There are 14 aluminium-doped crystals that contain carbon to choose from. We want one with a maximum gap near the Fermi level of 3.23 eV, give or take 0.10 eV. We calculate one candidate at a time with PBE in VASP.

We already have the change in volume per atom for each candidate from earlier calculations. Here they are.

| candidate | crystal structure | defect | change in volume (%) |
|---|---|---|---|
| SnC | wurtzite | Al-doped, −0.75% biaxial strain in the (0001) plane, cell of 36 atoms | −0.49 |
| Si2SnC3 | P3m1 | Al-doped, cell of 24 atoms | −3.07 |
| TiSi3C4 | P3m1 | Al-doped, cell of 32 atoms | 1.08 |
| SiSnC2 | R3m | Al-doped, cell of 28 atoms | 0.80 |
| TiSiC2 | P3m1 | Al-doped, cell of 48 atoms | 0.72 |
| C | diamond | Al-doped, cell of 54 atoms | 3.41 |
| HfC | zinc blende | Al-doped, cell of 32 atoms | −1.44 |
| MgCdC2O6 | R-3 | Al-doped, cell of 40 atoms | 2.18 |
| SiPbC2 | P-4m2 | Al-doped, cell of 32 atoms | 1.20 |
| Si5SnC6 | P31m | Al-doped, cell of 36 atoms | 0.86 |
| HfSiC2 | P3m1 | Al-doped, cell of 32 atoms | 1.15 |
| SiC | R3m | Al-doped, −1% biaxial strain in the (111) plane, cell of 32 atoms | 0.51 |
| Si5PbC6 | P3m1 | Al-doped, cell of 36 atoms | 0.72 |
| Si4SnC5 | P3m1 | Al-doped, cell of 40 atoms | −1.98 |

Earlier results for aluminium-doped crystals that contain carbon show a trend. Those with a larger change in volume per atom mostly have a larger maximum gap near the Fermi level. I used this to choose the next candidate.

1. We start with Al-doped SiPbC2. The result is 0.93 eV.
2. The value is too low, so the next crystal needs a larger change in volume per atom. We try Al-doped C (3.41 %) and get 3.19 eV.

It meets the target within the tolerance. The search needed two runs to find this crystal.